Which of the crystals that contain arsenic has the wanted minimum direct gap

Which of 15 crystals that contain arsenic has a minimum direct gap of 0.37 eV, within 0.06 eV? To find out, I calculated the minimum direct gap for one candidate at a time. I used HSE06 in PySCF 2.15.1. A relaxation with r2SCAN was done first. The calculations here use the resulting structures. Each candidate has a known mean atomic mass. These values are given below.

\begin{tabular}{lrr}
\hline
candidate & structure & mean atomic mass (u) \\
\hline
GaInAs2 & P-4m2 & 83.6 \\
In2AsP & R3m & 83.9 \\
Ga3AsPN & Imm2 & 54.8 \\
In3BAs2P2 & Pmm2 & 70.9 \\
B2AsN & P-4m2 & 27.6 \\
Al2SbAs & P-4m2 & 62.7 \\
Ga3InAs4 & P-43m & 78.0 \\
Al2InSbAs2 & Imm2 & 73.4 \\
GaAs & zinc blende & 72.3 \\
Ga2AsP & P-4m2 & 61.3 \\
GaIn3As2P2 & Pmm2 & 78.2 \\
AlInSbAs & R3m & 84.6 \\
Ga4As3P & Amm2 & 66.8 \\
Al3AsPN & Imm2 & 33.5 \\
Ga2AsP & Pmn2\_1 & 61.3 \\
\hline
\end{tabular}

Among crystals that contain arsenic, a higher mean atomic mass mostly goes with a smaller minimum direct gap. This is known from earlier results. It helps us choose the next candidate.

The first crystal to be calculated is Al2SbAs. It gives 1.43 eV. The value lies above the target. A crystal with a higher mean atomic mass is therefore next. This is AlInSbAs, at 84.6 u. The result is 0.21 eV. Following a linear estimate, the target should lie at a mean atomic mass of about 81.7 u. No remaining crystal is closer to this than GaInAs2, at 83.6 u. Its result is 0.41 eV. The result lies within the tolerance. This crystal is the answer, found after three runs.